Setting the pressure to hit a target mean nearest-neighbour distance for Sc2Ge2Te5 (R3m)

The mean nearest-neighbour distance of Sc2Ge2Te5 (R3m) should come to 2.847 Å, within 0.001 Å. I searched for the pressure that does this, using rev-vdW-DF2 in CP2K. The calculations can only be done at 0, 0.5, 1 and 1.5 GPa, so those are the values to pick from.

The starting point was 1.5 GPa, which gave 2.835 Å.

We are too low at this point. It is known that pressure usually brings the atoms closer together. That points to 1 GPa, which gives 2.841 Å.

A linear estimate from the last two runs puts the target near 0.50 GPa. I used 0.5 GPa, the closest setting available. The result was 2.847 Å.

This lies within the tolerance of the target. The search took three runs.